Aim of this series: the strain along [0001] under uniaxial stress giving MgZnO2 (P3m1) a transverse strain of 1.06 % within 0.10 %, found from runs with rigid-ion Morse in LAMMPS 22 Jul 2025. The runs were limited to -3, -1.5, +1.5 and +3 %. No other settings were possible.

Started at -1.5 %. Result: 0.54 %. The value so far was too low. Since a crystal that is stretched in one direction usually shrinks across it, the next run used -3 %, on the side this pointed to, and gave 1.08 %. The result lay within the tolerance, so the search stopped there. An interpolation between the runs put the exact value of 1.06 % at about -2.94 %.